# Biaxial strain in the (001) plane required for a target mean nearest-neighbour distance in MgGeN2 (Pna2_1)

The question considered is which biaxial strain in the (001) plane brings the mean nearest-neighbour distance of MgGeN2 (Pna2_1) to 1.914 Å, with a tolerance of 0.001 Å. It is answered by PBE calculations in ABINIT. The search is restricted to the computed settings, namely -2.25, -1.5, -0.75 and 0 %.

Starting at 0 %, the value obtained is 1.931 Å. As stretching a crystal usually moves its atoms apart, and the value obtained so far was too high, the search continued with −1.5 %. The result was 1.918 Å.

A linear estimate from the last two results places the target near −1.96 %. The closest setting, −2.25 %, gives 1.911 Å. For this entry no available setting is accepted. The target, 1.914 Å, falls between the results at −2.25 % and −1.5 %, two neighbouring settings, and neither is within the tolerance. The closest value, 1.911 Å, comes from −2.25 %. On a straight line between the two results the target corresponds to about −1.93 %.